Searching among crystals of space group R-3m for a crystal with a chosen Fermi velocity

Using FLEUR with revPBE, the workflow calculates the Fermi velocity of 13 crystals of space group R-3m one by one until it finds a value of 9.00 ×10⁵ m/s, within 0.40 ×10⁵ m/s. The geometries entering the workflow had already been relaxed using PBE, not the method of the property calculations. The mean atomic mass of every candidate is already known and is listed in the table below.

\begin{tabular}{lr}
\hline
candidate & mean atomic mass (u) \\
\hline
Ti2CN & 30 \\
Hf2CN & 96 \\
Ga2Ag & 82 \\
AgAu & 152 \\
Zr2CN & 52 \\
LiNiO2 & 24 \\
CoPtO2 & 72 \\
MnCdO2 & 50 \\
In2Ag & 113 \\
IrRu & 147 \\
NiPd & 83 \\
NiAu & 128 \\
FePd & 81 \\
\hline
\end{tabular}

The choice is guided by earlier results for crystals of space group R-3m, where the Fermi velocity is mostly higher when the mean atomic mass is higher.

Beginning with In2Ag, the workflow obtains a Fermi velocity of 10.89 ×10⁵ m/s. Since the result lies above the target, a crystal with a lower mean atomic mass is taken next: Hf2CN, at 96 u, which gives 8.87 ×10⁵ m/s. This crystal satisfies the target within the tolerance, which ends the search after two runs.